A screen of crystals that contain calcium for a chosen maximum zone-centre phonon frequency without LO shift

The search covers 13 crystals that contain calcium. Target: a maximum zone-centre phonon frequency without LO shift of 426.6 cm⁻¹, within 30.0 cm⁻¹. Each run is one MACE-MPA-0+D3(BJ) calculation in MACE 0.3.16 for one candidate. The table lists the mean nearest-neighbour distance for each candidate. These values come from earlier calculations.

```
candidate          structure  mean nearest-neighbour distance (Å)
Ba2CaTi3O9              Amm2                                 2.05
CaLiGeHO4               P2_1                                 1.64
Ba2Ca2BiPS              I4mm                                 2.94
KCaF3       cubic perovskite                                 2.41
Ca2ScNbO6               Pmm2                                 2.03
Ca2ZrSnO6                R3m                                 2.10
K2CaH2Br2             P4/mmm                                 2.66
CaZn2P2                P-3m1                                 2.51
SrCa2O3                 Immm                                 2.33
Ca2TaBiO6               C2/m                                 2.10
SrCaZr2O6               Cmmm                                 2.19
SrCa2Se3               P-3m1                                 2.98
CaMg2BiP                P3m1                                 2.73
```

For crystals that contain calcium, a larger mean nearest-neighbour distance mostly means a lower maximum zone-centre phonon frequency without LO shift. We use this to choose the next candidate.

The search begins with Ca2TaBiO6, which gives 736.7 cm⁻¹. The result is above the target. Next: a crystal with a larger mean nearest-neighbour distance, namely KCaF3 (2.41 Å). Result: 408.2 cm⁻¹. This is the crystal we wanted. It took two runs.